The aim is to find, among 15 crystals that contain indium, one with a bulk modulus of 140.8 GPa to within 7.0 GPa. I compute the bulk modulus for one candidate at a time using r2SCAN in the unnamed plane-wave code. For each candidate, earlier calculations provide the formation energy, which I list below.

| candidate | formation energy (eV/atom) |
|---|---|
| ScInO3 (R3c) | -2.813 |
| ScInO3 (R32) | -2.813 |
| TiInO3 (cubic perovskite) | -2.277 |
| Ga3InAs4 (P-43m) | -0.420 |
| Hf3InN4 (Pm-3m) | -1.259 |
| AlGaIn2O6 (Pm) | -2.246 |
| InSb (zinc blende) | -0.244 |
| In2SiGeO7 (Cm) | -2.169 |
| MgIn4CdO8 (F-43m) | -1.906 |
| ScInN2 (Cm) | -1.002 |
| Y2Sc3InN6 (C2/m) | -1.694 |
| Sc5InN6 (P-3m1) | -1.804 |
| InCu7O4 (C2/m) | -0.494 |
| In2Cd (antifluorite) | 0.014 |
| In4PN3 (P-43m) | -0.024 |

In earlier results for crystals that contain indium, candidates with a higher formation energy mostly showed a lower bulk modulus. I choose the next candidate accordingly.

ScInO3 (R3c) is calculated first and gives 182.2 GPa. With the result above the target, I move to In2SiGeO7, whose formation energy of -2.169 eV/atom is higher. The calculation gives 149.7 GPa. From a linear estimate based on the last two results, I expect the target near a formation energy of -1.993 eV/atom. The nearest remaining candidate is MgIn4CdO8, at -1.906 eV/atom, which yields 147.1 GPa. The value agrees with 140.8 GPa within the tolerance, so this crystal is the answer to the search.